### Finding a crystal with a given maximum zone-centre phonon frequency without LO shift among crystals of space group P2/m that contain aluminium

Which of 12 crystals of space group P2/m that contain aluminium has a maximum zone-centre phonon frequency without LO shift of 326.25 cm⁻¹, within 10.00 cm⁻¹? We calculated the maximum zone-centre phonon frequency without LO shift one candidate at a time with PET-OMat-S in UPET. Earlier calculations provide the mean nearest-neighbour distance for the candidates, as summarised in the table.

<table>
<tr><th>candidate</th><th>mean nearest-neighbour distance (Å)</th></tr>
<tr><td>Al5Ag</td><td>2.8416</td></tr>
<tr><td>Y4Sc3AlN8</td><td>2.2972</td></tr>
<tr><td>Sc7AlN8</td><td>2.2170</td></tr>
<tr><td>TiTaAl2</td><td>2.8656</td></tr>
<tr><td>LaAlAu3Si</td><td>2.7757</td></tr>
<tr><td>AlCo3Ni4</td><td>2.4484</td></tr>
<tr><td>Al2NiCu</td><td>2.5525</td></tr>
<tr><td>TiTaAl4</td><td>2.7292</td></tr>
<tr><td>Al5Co</td><td>2.6155</td></tr>
<tr><td>Al5Ni2CuRu2</td><td>2.5334</td></tr>
<tr><td>LaAlAu3Ge</td><td>2.7990</td></tr>
<tr><td>AlCu2Ag</td><td>2.6694</td></tr>
</table>

In earlier results for crystals of space group P2/m that contain aluminium, the maximum zone-centre phonon frequency without LO shift was mostly lower where the mean nearest-neighbour distance was larger. The search uses this as a guide. We started with LaAlAu3Ge, which gives 282.39 cm⁻¹. Too low, so a smaller mean nearest-neighbour distance was needed next. TiTaAl4, with a mean nearest-neighbour distance of 2.7292 Å, yields 348.53 cm⁻¹. A straight line through the last two results puts the target at a mean nearest-neighbour distance of about 2.7527 Å. Of the remaining candidates, LaAlAu3Si (2.7757 Å) comes nearest, and it gives 327.06 cm⁻¹. The target, 326.25 cm⁻¹, is thus matched within the tolerance, and the search ends with this crystal after three runs.